## The minimum direct gap of crystals that contain tellurium: a search for a given value

Which of 11 crystals that contain tellurium has a minimum direct gap of 0.663 eV, within 0.080 eV, is examined here with r2SCAN in VASP, the minimum direct gap being calculated for one candidate at a time. The calculations were carried out on structures that had already been relaxed with PBEsol.

The table below lists the known mean atomic mass of each candidate.

```
candidate,mean atomic mass (u)
MgZnPb3Te5 (Cm),135
SnPb4Te3S2 (C2/m),139
HgZnTe2 (P3m1),130
Pb2TeS (R-3m),144
WTeO6 (Fm-3m),51
Zn4CdTe5 (R3m),101
LiSbTeO (R3m),68
Nb2Te2O9 (Fdd2),45
ZnBeTeSe (P3m1),70
SnPb2TeSe2 (Imm2),136
InTe (C2/m),121
```

Earlier results indicate that, within crystals that contain tellurium, the minimum direct gap mostly falls as the mean atomic mass rises: those with a higher mean atomic mass have a smaller minimum direct gap. The search was directed on this basis.

For ZnBeTeSe, the first crystal calculated, the minimum direct gap comes out as 1.912 eV.

This result is too high, so a crystal with a higher mean atomic mass is taken next: HgZnTe2, with a mean atomic mass of 130 u. It gives 0.215 eV.

Linear estimation based on the previous two results points to a mean atomic mass of about 114 u. Accordingly, InTe, with 121 u, is calculated next, giving 0.452 eV.

A linear estimate from the two most recent results suggests a mean atomic mass of roughly 113 u. The closest candidate left is Zn4CdTe5, at 101 u, which yields 1.529 eV.

After four runs, the search was concluded without a match. A mean atomic mass between 101 u and 121 u is indicated for the sought crystal by the guiding rule and the data collected, but no untried candidate lies within that range. The nearest result was that of InTe, 0.452 eV.